Problem: which of the 15 crystals that contain magnesium has a bulk modulus of 48 GPa, to within 1 GPa? The bulk modulus is calculated with PET-MAD-S 1.6 in UPET, one candidate at a time. From earlier calculations, the mean nearest-neighbour distances of the candidates are as follows.

| candidate | structure | mean nearest-neighbour distance (Å) |
|---|---|---|
| Mg3Zn6Cd3Se8S4 | Cm | 2.4307 |
| MgZn2Hg3S6 | P3m1 | 2.4296 |
| MgSn3C4N8 | R-3m | 1.5276 |
| Mg2Hg4Se3S3 | P3m1 | 2.5611 |
| Mg4Cu3AuSn4 | P-43m | 2.6873 |
| MgAg2GeS4 | I-4 | 2.3409 |
| Mg4PTe2Br | Pmm2 | 2.5734 |
| MgPbTeSe | Pmm2 | 2.7947 |
| MgGeSbAs | P-4 | 2.5721 |
| Mg6Te5Se | P-3m1 | 2.9270 |
| Mg2Zn2TeSe3 | Cm | 2.5141 |
| MgZnO2 | R-3m | 2.1124 |
| Mg3Sn | Cu3Au type | 3.1500 |
| MgZnGeSb2 | P-6m2 | 2.6487 |
| LaMg2 | cubic Laves | 3.2748 |

In earlier results for crystals that contain magnesium, the mean nearest-neighbour distance and bulk modulus mostly move in opposite directions, a larger mean nearest-neighbour distance going with a lower bulk modulus. This shapes the choice.

We begin with Mg3Zn6Cd3Se8S4, which gives 57 GPa.

Too high, so Mg2Hg4Se3S3 is tried next, with its larger mean nearest-neighbour distance of 2.5611 Å. Result: 50 GPa.

A linear estimate from the last two results gives a mean nearest-neighbour distance of roughly 2.5984 Å. The closest remaining candidate is Mg4PTe2Br, at 2.5734 Å, which gives 30 GPa.

Since the value falls short of the target, we choose a smaller mean nearest-neighbour distance: MgGeSbAs (2.5721 Å), which gives 48 GPa.

That is close enough to the target, so this crystal is the answer.